### Selecting from crystals that contain vanadium by volume per atom

The task is to find, among 15 crystals that contain vanadium, the one with a volume per atom of 12.66 Å³ within 0.50 Å³. Calculations with PBE in VASP treat the candidates one by one. The table below gives the known mean atomic mass for all candidates.

| candidate | structure | mean atomic mass (u) |
|---|---|---|
| V2Ga3Cd9 | P-3m1 | 94.5 |
| Nb3VN4 | R-3m | 48.2 |
| V8MnAlAu2 | Pmmm | 73.6 |
| Lu3V2Si3 | Cmcm | 88.9 |
| Nb3V3ZnFe5 | R3m | 64.7 |
| V3CrTe6 | R-3 | 97.0 |
| VMo3Si4Ge4 | Imm2 | 61.8 |
| Ta4NbVC2N4 | P3m1 | 79.0 |
| V5Bi4Sb5 | P4/n | 121.4 |
| V2MnC2 | Pbam | 36.2 |
| VB | Cmcm | 30.9 |
| VCu3Se4 | P-43m | 69.7 |
| V13MnCo12 | R-3m | 54.8 |
| Y2VAlO7 | Cm | 33.4 |
| NbVCN | Pmm2 | 42.5 |

The search relies on a trend from earlier results for crystals that contain vanadium: where the mean atomic mass is higher, the volume per atom is mostly larger as well.

The first candidate is VMo3Si4Ge4. Its volume per atom is 14.33 Å³. Too high. A candidate with a lower mean atomic mass follows, namely Nb3VN4 at 48.2 u, and yields 10.30 Å³. A straight line through the last two results puts the target at a mean atomic mass of about 56.2 u. Among the remaining candidates, V13MnCo12 comes nearest (54.8 u) and gives 11.84 Å³. After three runs, the search stops with no crystal found. The results and the guiding rule give the wanted crystal a mean atomic mass between 54.8 u and 61.8 u, yet none of the untried candidates lies there. V13MnCo12 comes closest, with 11.84 Å³.